We want to find the compressive stress along x at which the shortest interatomic distance of MoSi2 (I4/mmm) comes to 2.606 Å, to within 0.001 Å, using PBE calculations in the unnamed code. We can run the calculation at 0, 0.5, 1 and 8 GPa, but not at settings between these values.

Our first calculation was done at 0 GPa. It gives 2.596 Å. The first run already used the setting at the end of the range, and its value came out too low. Only settings on one side remain, so the next run used 1 GPa, which gave 2.599 Å.

We are closer but not there yet, so we continued in the same direction to 8 GPa. It gives 2.606 Å. This lies close enough to the target value of 2.606 Å, so no further runs are needed.